### The longitudinal speed of sound as a criterion for choosing among crystals of four elements

There are 9 crystals of four elements to choose from. We look for one with a longitudinal speed of sound of 4.601 km/s, within 0.100 km/s, calculating one candidate at a time with SOGGA in VASP. The following table gives the mean nearest-neighbour distance of the candidates. The values come from earlier calculations.

```json
[
  {"candidate": "Mg2AlCuSe4", "structure": "I-42m", "mean nearest-neighbour distance (Å)": 2.44},
  {"candidate": "Hf2SiGeO8", "structure": "I-4m2", "mean nearest-neighbour distance (Å)": 1.76},
  {"candidate": "Zn2BeSeS2", "structure": "I-4m2", "mean nearest-neighbour distance (Å)": 2.24},
  {"candidate": "CuAgSi4P6", "structure": "Cm", "mean nearest-neighbour distance (Å)": 2.24},
  {"candidate": "In4SeC2S", "structure": "I-4", "mean nearest-neighbour distance (Å)": 2.29},
  {"candidate": "YSc2InN4", "structure": "P4/mmm", "mean nearest-neighbour distance (Å)": 2.31},
  {"candidate": "Ti2Co3PtIr2", "structure": "C2/m", "mean nearest-neighbour distance (Å)": 2.60},
  {"candidate": "Mg2GaAgSe4", "structure": "I-42m", "mean nearest-neighbour distance (Å)": 2.47},
  {"candidate": "NaGa2AgSe4", "structure": "I-4", "mean nearest-neighbour distance (Å)": 2.48}
]
```

Among crystals of four elements, a larger mean nearest-neighbour distance has in earlier results mostly gone together with a lower longitudinal speed of sound. The search draws on this tendency. Starting with CuAgSi4P6, we obtain 6.801 km/s. Too high a result points to a crystal with a larger mean nearest-neighbour distance. The choice is NaGa2AgSe4, with 2.48 Å. It yields 3.520 km/s. A linear estimate gives a mean nearest-neighbour distance of about 2.40 Å for the target. Of the candidates left, Mg2AlCuSe4 lies closest, at 2.44 Å. It gives 4.581 km/s. With this result the target is met within the tolerance. This crystal is the answer, and the search took three runs.